## Tuning the mean nearest-neighbour distance of InSb (zinc blende) through the share of In replaced by Ga

Here is our question. At which share of In replaced by Ga does the mean nearest-neighbour distance of InSb (zinc blende) reach 2.7951 Å, within 0.0090 Å? We answer it with PBE calculations in CP2K 2026.2. Only the following settings can be chosen for a run: 0, 25, 50, 75 and 100 %.

At 0 %, the first calculation yields 2.8845 Å.

The first run sat at one end of the range of settings, and its result came out too high. That leaves settings on one side only. The next run, at 25 %, gives 2.7920 Å.

This value lies within the tolerance. The search ends after two runs.

Interpolating between our results gives a more precise estimate. The value 2.7951 Å would be reached at roughly 24.2 %.